# Selecting from films with (11-20) faces that contain sulfur by ionisation energy

Question: which of 11 films with (11-20) faces that contain sulfur has an ionisation energy of 4.8 eV, within 0.1 eV? The ionisation energy is calculated one candidate at a time with r2SCAN in the unnamed plane-wave code. All geometries come from a prior relaxation with PBE. From earlier calculations, the band gap of each candidate is known:

| candidate | crystal structure | film | band gap (eV) |
|---|---|---|---|
| CdPbSeS(11-20) | R3m | 8.5 Å | 2.037 |
| NaNdS2(11-20) | R-3m | 4.1 Å | 1.645 |
| CdHgS2(11-20) | P3m1 | 6.3 Å | 1.949 |
| Sn4PbTe2S3(11-20) | R3m | 6.5 Å | 0.594 |
| Cd3TeS2(11-20) | P-3m1 | 4.0 Å | 2.304 |
| MgZn3Se2S2(11-20) | P3m1 | 6.0 Å | 2.902 |
| Cd4SeS3(11-20) | P3m1 | 10.6 Å | 1.958 |
| Pb4TeSeS2(11-20) | R3m | 11.0 Å | 0.997 |
| Pb4SeS3(11-20) | R-3m | 10.7 Å | 0.426 |
| Zn3CdS4(11-20) | P3m1 | 9.8 Å | 2.623 |
| RbLuSO(11-20) | R3m | 3.7 Å | 3.342 |

In earlier results for films with (11-20) faces that contain sulfur, band gap and ionisation energy mostly rise together: a larger band gap goes with a higher ionisation energy. The next candidate is chosen on that basis.

Run 1, RbLuSO(11-20): 5.0 eV.

To bring the value down, Zn3CdS4(11-20) is chosen for its smaller band gap (2.623 eV). Result: 6.4 eV.

Zn3CdS4(11-20) does not follow the trend in band gap and moves away from the target. Proceeding with the remaining candidates. To bring the value down, Sn4PbTe2S3(11-20) is chosen for its smaller band gap (0.594 eV). Result: 4.5 eV.

A straight line through the last two results puts the target at a band gap of about 0.914 eV. Nearest remaining: Pb4TeSeS2(11-20) (0.997 eV), which gives 4.8 eV.

This crystal meets the target within the tolerance. The search stops here.